Target: a minimum direct gap of 0.20 eV, within 0.01 eV, for GeBi2Sb2Te7 (P-3m1). Setting varied: biaxial strain in the (0001) plane. Method: rev-vdW-DF2 in Quantum ESPRESSO. The accessible settings are limited to 0, +1, +2 and +3 %.

The first run, at 0 %, gives 0.29 eV. Starting from an end of the range gave a value that was too high. All remaining settings lie on one side, and +2 % is next. The result is 0.20 eV. That result meets the target of 0.20 eV within the tolerance. The search stops after two runs.